Which share of Hf replaced by Zr gives HfC (rock salt) a lattice parameter a of 4.6990 Å, within 0.0030 Å? We find out by calculation with PBE+rVV10L in VASP. Only the settings 0, 25, 50, 75 and 100 % are open to us.

The first run, at 75 %, gives 4.6850 Å. The value lies below the target. One point does not fix the direction. So we try 50 % next, which gives 4.6694 Å. Fitting a straight line to the last two runs gives about 97 %. So the next run is at 100 %. It gives 4.7007 Å. This meets the target within the tolerance. The search took three runs.

Below, each run appears once, in the order in which it was made.

| share replaced (%) | a (Å) |
|---|---|
| 75 | 4.6850 |
| 50 | 4.6694 |
| 100 | 4.7007 |